Screening carbon-doped crystals for a chosen maximum gap near the Fermi level

Task: among 10 carbon-doped crystals, find one whose maximum gap near the Fermi level is 1.5 eV, within 0.1 eV. Candidates are computed one after another. We use r2SCAN in the unnamed plane-wave code. Each candidate's distance to the site's neighbours was calculated before. The values are listed here.

| candidate | crystal structure | defect | mean distance to neighbours (Å) |
|---|---|---|---|
| YScInN3 | I4mm | C-doped, cell of 30 atoms | 2.38 |
| Sc2GaInN4 | P3m1 | C-doped, cell of 32 atoms | 2.18 |
| YSc2In2N5 | Imm2 | C-doped, cell of 30 atoms | 2.34 |
| SnS | Pnma | C-doped, cell of 32 atoms | 2.19 |
| Ga2AsP | Pmn2_1 | C-doped, cell of 32 atoms | 2.02 |
| Ta2O5 | Cmmm | C-doped, cell of 28 atoms | 2.09 |
| Hf3Ge3N8 | Imm2 | C-doped, cell of 28 atoms | 2.16 |
| GaAlP2 | Pmc2_1 | C-doped, cell of 32 atoms | 2.01 |
| SrTiO3 | I4/mcm | C-doped, cell of 40 atoms | 2.07 |
| Si3Ge3N8 | P-6 | C-doped, cell of 42 atoms | 1.85 |

We limit the rule to carbon-doped crystals. For these, earlier results show that a larger distance to the site's neighbours mostly means a smaller maximum gap near the Fermi level. The next candidate is chosen accordingly.

The first candidate is C-doped GaAlP2. Its maximum gap near the Fermi level comes out as 1.7 eV. The value is too high. We choose C-doped SrTiO3, whose distance to the site's neighbours is larger, at 2.07 Å. It returns 1.3 eV. A straight line through the last two results puts the target at a distance to the site's neighbours of about 2.04 Å. Among those left, C-doped Ga2AsP comes nearest, at 2.02 Å. It gives 1.4 eV. This crystal meets the target of 1.5 eV. The search stops here.